## Band gap across crystals of three elements: finding a match to the target

Out of 8 crystals of three elements, which one has a band gap of 3.7 eV within 0.1 eV? Candidates are calculated one at a time with PBE+D4 in VASP 6.6.1 to answer this. Before these calculations, all structures had been relaxed with r2SCAN.

The table below gives the mean atomic mass of each candidate, which is already available.

| candidate | structure | mean atomic mass (u) |
|---|---|---|
| SrMgO2 | Pnma | 36.0 |
| NaHO | P2_1/m | 13.3 |
| Ga3Sb2As | P3m1 | 87.9 |
| SrZnO2 | Pnma | 46.2 |
| ZnCdTe2 | P3m1 | 108.2 |
| CsRbO2 | Imm2 | 62.6 |
| Ga2HgS4 | Ama2 | 66.9 |
| GaAg6Sb | Pmm2 | 104.8 |

For crystals of three elements, earlier results show that the band gap is mostly smaller where the mean atomic mass is higher, so the search follows that trend.

1. First up is ZnCdTe2, with a result of 0.7 eV.
2. Being too low, this calls for a candidate with a mean atomic mass that is lower. SrMgO2, at 36.0 u, gives 3.7 eV.

This crystal fits the requirement, so no further candidates need to be checked.